Search of crystals of space group Cc that contain phosphorus for a target band gap

Candidates: 10 crystals of space group Cc that contain phosphorus. The band gap of each is calculated in turn with r2SCAN in the unnamed code until one reaches 0.713 eV within 0.040 eV. The table below gives the mean atomic mass of every candidate, which is known beforehand.

<table>
<tr><th>candidate</th><th>mean atomic mass (u)</th></tr>
<tr><td>ZnSnAsP</td><td>72.5</td></tr>
<tr><td>In3AsP2</td><td>80.2</td></tr>
<tr><td>Ga2InAsP2</td><td>65.2</td></tr>
<tr><td>Ga3AsP2</td><td>57.7</td></tr>
<tr><td>TiGeP2O</td><td>39.7</td></tr>
<tr><td>SiGe5P8</td><td>45.6</td></tr>
<tr><td>GaIn2AsP2</td><td>72.7</td></tr>
<tr><td>BaPI</td><td>98.4</td></tr>
<tr><td>CdPbAsP</td><td>106.4</td></tr>
<tr><td>CdSnAsP</td><td>84.3</td></tr>
</table>

The choice of candidate follows a trend seen in earlier results for crystals of space group Cc that contain phosphorus. There, a higher mean atomic mass mostly comes with a smaller band gap. The search starts with CdPbAsP, which gives 0.000 eV. The result is below the target, so the next candidate has a lower mean atomic mass: ZnSnAsP, at 72.5 u. It gives 0.759 eV. A straight line through the last two results places the target at a mean atomic mass of about 74.6 u. Of the remaining candidates, GaIn2AsP2 is nearest, at 72.7 u, and gives 0.969 eV. Contrary to expectation, the result for GaIn2AsP2 moved away from the target. This shows that the mean atomic mass does not account for everything. The search continues from here. To bring the value down, a crystal with a higher mean atomic mass is taken: CdSnAsP, at 84.3 u. Its result is 0.347 eV. From a straight line through the two latest results, the target corresponds to a mean atomic mass of about 77.5 u. The next candidate is In3AsP2, at 80.2 u, with a result of 0.700 eV. In3AsP2 gives 0.700 eV, which meets the target. Search complete.